The task is to find which of 10 crystals that contain zinc has a band gap of 2.088 eV, to within 0.100 eV. Calculations with mBJ in VASP 6.6.1 give the band gap of one candidate at a time. All calculations start from structures that PBEsol had already relaxed. Each candidate's mean atomic mass is known in advance, as the following table shows.

| candidate | structure | mean atomic mass (u) |
|---|---|---|
| ScZnGaO4 | Imma | 34.9 |
| HfZn4SiO8 | I-4 | 42.6 |
| ZnSiAs2 | I-42d | 60.8 |
| ZnPbTeSe | P3m1 | 119.8 |
| Mg2Zn3CdS6 | P3m1 | 45.8 |
| Zn2SeS | P-4m2 | 60.4 |
| ZnCdTe2 | R3m | 108.2 |
| ZnCdC2O6 | R-3 | 29.8 |
| ScZnInO4 | R3m | 41.3 |
| ZnHgSe2 | R3m | 106.0 |

Earlier results indicate that, within crystals that contain zinc, the band gap is mostly smaller where the mean atomic mass is higher. This trend guides the selection.

1. The search starts with ScZnGaO4, whose band gap comes out at 4.798 eV.
2. Since the value is too high, the search moves to ZnHgSe2, whose mean atomic mass is higher at 106.0 u. Its result is 1.013 eV.
3. To raise the result, the next candidate is ZnSiAs2, whose mean atomic mass of 60.8 u is lower. It gives 1.747 eV.
4. A linear estimate calls for a mean atomic mass of about 39.8 u. The nearest candidate still untried is ScZnInO4, at 41.3 u, and its result is 3.401 eV.
5. The linear estimate from the two latest results points to a mean atomic mass near 56.8 u. The closest remaining candidate is Zn2SeS, at 60.4 u, which yields 3.179 eV.

The search finds no crystal that meets the target. Its rule and the data collected so far limit the mean atomic mass of the wanted crystal to the range from 60.4 u to 60.8 u, but the list of untried candidates contains none in that range. ZnSiAs2 gives the nearest value, 1.747 eV.